Runs with MACE-MPA-0 in MACE determine at which biaxial strain in the (010) plane the volume per atom of BaSn2PbS4 (C2/m) comes to 28.44 Å³, within 0.04 Å³. Calculations can be run at 0, +0.5, +1 and +1.5 % only.

Starting at 0 % gives 28.13 Å³.

So far the result is too low, and because stretching a crystal usually gives it more volume, the search moves to +1 %: 28.51 Å³.

The target is enclosed by the runs at 0 % and +1 %. The run at +0.5 % yields 28.32 Å³.

The search ends without a match. The results for +0.5 % and +1 %, which are neighbours, bracket 28.44 Å³, yet both fall outside the tolerance. The closest is +1 % at 28.51 Å³, and linear interpolation puts the target near +0.82 %.

Each run described above appears in the following table, in chronological order.

| strain (%) | volume per atom (Å³) |
|---|---|
| 0 | 28.13 |
| 1 | 28.51 |
| 0.5 | 28.32 |